Which of 10 crystals of four elements has a minimum direct gap of 0.906 eV, within 0.200 eV? The minimum direct gap is calculated with HSEsol in VASP 6.6.1, one candidate at a time. All geometries come from an earlier relaxation with PBE.

For every candidate the mean atomic mass is known in advance:

| candidate | structure | mean atomic mass (u) |
|---|---|---|
| KLaTi2O6 | Amm2 | 36.97 |
| YScInN3 | Imm2 | 48.45 |
| Sc2TiGeO7 | Cmc2_1 | 29.31 |
| Ba2SrHf3O9 | P4/mmm | 69.45 |
| TaNb2VO10 | P1 | 41.26 |
| Al4SbAsP2 | Pm | 45.82 |
| Al2GaInSb4 | P-4m2 | 90.69 |
| MgH4Cl2O2 | C2/m | 14.58 |
| MgZnSeS | P3m1 | 50.18 |
| ScTaAl2O7 | Cmmm | 35.62 |

In earlier results for crystals of four elements, mean atomic mass and minimum direct gap mostly move in opposite directions. A candidate with a higher mean atomic mass is therefore expected to have a smaller minimum direct gap.

The search starts with MgH4Cl2O2, which gives 6.801 eV.

The result exceeds the target, so a crystal with a higher mean atomic mass follows. Al2GaInSb4, with 90.69 u, gives 1.001 eV.

The result lies within the tolerance, so this is the crystal being sought.